The question was at which thickness of a film with (110) faces the minimum direct gap of CdSe (zinc blende) came to 1.644 eV, within 0.030 eV. This was answered by r2SCAN calculations in VASP. Runs were possible only at 4.3, 6.5, 8.7 and 10.9 Å.

First run at 8.7 Å: 1.778 eV.
Since the value was too high and one run gave no direction, the next run was placed at 4.3 Å. Result: 2.274 eV.
Stepping the wrong way had made things worse, so 10.9 Å, on the opposite side, was tried next and gave 1.641 eV.
That met the target within the tolerance. The search was closed after three runs.